## Search over pressure for a target minimum optical phonon frequency in CoNi (P4/mmm)

The aim is to find the pressure at which the minimum optical phonon frequency of CoNi (P4/mmm) reaches 227.08 cm⁻¹, within 2.00 cm⁻¹. This is determined by calculations with PBEsol in GPAW 26.7.0. Runs can be carried out at 0, 5, 10 and 15 GPa and at no other settings.

The first setting tested was 0 GPa, giving 207.09 cm⁻¹. The first run was made at the extreme end of the available settings, and its result was too low. Only settings on one side therefore remain, and 5 GPa was taken next. It gave 215.43 cm⁻¹.

A straight line through the last two runs reaches the target at about 12.0 GPa. The nearest available setting, 10 GPa, gave 223.10 cm⁻¹. This moved towards the target without reaching it. Continuing in the same direction, 15 GPa gave 230.64 cm⁻¹. No setting meets the target. The target of 227.08 cm⁻¹ lies between the results for the neighbouring settings 10 GPa and 15 GPa, but neither is within the tolerance. The closest result, 230.64 cm⁻¹, was obtained with 15 GPa. Linear interpolation between the two results reaches the target at about 12.6 GPa.